Here we're looking for the share of Sb replaced by As that gives GaAlSb2 (R3m) a mean nearest-neighbour distance of 2.5611 Å, within 0.0200 Å. The calculations are done with PET-MAD-S 1.6 in UPET 0.3.1. Keep in mind that the choices are 0, 12.5, 50, 75 and 100 %. We can't do a run at any other setting.

The first run, at 100 %, gives 2.4566 Å. Here the first run already used the outermost setting and landed too low. With only one side left to try, we take 75 %, and the result is 2.4962 Å. The linear estimate from the last two runs puts the target at about 34 %. At 50 %, the nearest option, we get 2.5320 Å. A linear estimate based on the last two runs says about 30 %. The nearest setting we have is 12.5 %, giving 2.6078 Å. We end up between 12.5 % and 50 %, two adjacent settings whose results straddle 2.5611 Å. Neither is close enough. If we pick the nearer, that's 50 % at 2.5320 Å, and a straight line between the two results crosses the target at around 36 %.

For reference, this is the full list of runs, kept in the order we ran them.

| share replaced (%) | mean nearest-neighbour distance (Å) |
|---|---|
| 100 | 2.4566 |
| 75 | 2.4962 |
| 50 | 2.5320 |
| 12.5 | 2.6078 |